Calculations at the PBEsol level with VASP 6.6.1 were used to find the biaxial strain in the (001) plane for which the density of MgGeO3 (C2/m) equals 4.362 g/cm³ to within 0.010 g/cm³. No runs are possible at settings other than -2, -1, 0, +1 and +2 %.

The search was started at -2 %, where 4.566 g/cm³ was found.

The value obtained so far was too high. Since stretching a crystal usually lowers its density, the search moved to 0 %, which gave 4.425 g/cm³.

From a straight line through the two most recent points, the target is expected at about +0.9 %. The run at +1 %, the nearest available setting, yielded 4.356 g/cm³.

The deviation from the target of 4.362 g/cm³ is smaller than the tolerance, and the search was stopped at this point.